Strain along [001] under uniaxial stress as a means to set the density of AlGaIn2Sb2As2 (Cm)

The question is at which strain along [001] under uniaxial stress the density of AlGaIn2Sb2As2 (Cm) reaches 5.238 g/cm³, within 0.004 g/cm³. Calculations with PBEsol in VASP 6.6.1 answer it. The available runs are limited to -1.6, -0.8, 0, +0.8 and +1.6 %.

A first run is made at −1.6 %. The result is 5.298 g/cm³.

The result so far is too high. Since stretching a crystal usually lowers its density, the next setting is −0.8 %. It gives 5.277 g/cm³.

By a linear estimate from the last two runs, the target lies at about +0.69 %. The next run is at +0.8 %, the closest setting. It gives 5.237 g/cm³.

This lies close enough to the target of 5.238 g/cm³. The search stops after three runs.